### Which pressure gives Mg5ZnO6 (Cmmm) the wanted lattice parameter b

I search for the pressure at which the lattice parameter b of Mg5ZnO6 (Cmmm) comes to 12.63 Å, accepting a deviation of 0.01 Å. Each run is a PET-OMat-S calculation in UPET. I can only carry out calculations at 0, 2.5, 5 and 7.5 GPa and at no other setting.

A first run at 0 GPa yields 12.82 Å. With the value too high, I use the fact that pressure usually shortens the lattice parameters and pick 5 GPa next. This gives 12.69 Å. The straight line through the last two runs crosses the target at about 7.3 GPa. I therefore calculate at 7.5 GPa, the nearest setting, which yields 12.63 Å. This satisfies the tolerance, so no further run is needed.